Question: which of the 15 crystals that contain lead has a band gap of 3.057 eV, within 0.200 eV? I calculate the band gap with HSE06@PBE in GPAW, one candidate at a time. Structure relaxation was done earlier, with PBE.

Known mean atomic mass of each candidate:

```
candidate,mean atomic mass (u)
Sr2SnPbO6 (C2/m),59.71
HfPbO3 (Pbam),86.74
SrAg4PbO4 (C2),79.03
Ge3PbTe2SeS (Pm),98.92
HfSnPb2O6 (P4/mmm),80.76
SrSn2PbO6 (P4mm),62.82
Rb2PbO3 (Cmc2_1),71.02
SnPbO3 (P4/mbm),74.78
Tl2SnPbI6 (P4/mmm),149.61
Pb4BiSb3O14 (R-3m),73.96
LaNbPb2O6 (Amm2),74.22
BaZr2PbO6 (Pmm2),62.30
Pb2TeS (C2/m),143.51
Pb4TeSe3 (Pm-3m),149.16
MgPbF4 (Pmn2_1),51.25
```

For crystals that contain lead, earlier results suggest that the band gap is mostly smaller where the mean atomic mass is higher. I pick candidates on that basis. Run 1 is BaZr2PbO6, giving 4.831 eV. That is above the target. I move to a higher mean atomic mass and take Ge3PbTe2SeS (98.92 u), which gives 0.751 eV. Linear estimate: a mean atomic mass of about 78.22 u. Among the remaining crystals SrAg4PbO4 comes closest at 79.03 u. It gives 2.922 eV. That is the one. I stop here.